The minimum direct gap of HfSnPb2O6 (P4/m) was calculated with VASP at the PBEsol level for several values of the biaxial strain in the (001) plane, until a value of 2.15 eV was reached within 0.01 eV. No runs are possible at settings other than -2.25, -1.5, -0.75 and 0 %.

The first calculation, performed at -0.75 %, yielded 2.26 eV. The first result is above the target, so a second point at -1.5 % was calculated to find the direction of change. A value of 2.21 eV was obtained.

A straight line through the last two runs reaches the target at about -2.40 %. The nearest available setting, -2.25 %, gave 2.15 eV. Agreement within the tolerance was thereby reached after three runs, and the search was ended.